To find the biaxial strain in the (110) plane at which LaYCu2Sb4 (P4mm) attains a strain normal to the plane of −1.302 %, within 0.100 %, we performed a series of PBEsol calculations with the unnamed code. Since runs are possible only at -2.4, -1.2, +1.2 and +2.4 %, the answer is restricted to these values.

The first calculation, at +1.2 %, gives −0.624 %. It is known that a crystal that is stretched in a plane usually gets thinner across it. As the current result was too high, this pointed to +2.4 % as the next setting, and the run there gave −1.246 %. This value lies within the tolerance, so the search was complete after two runs.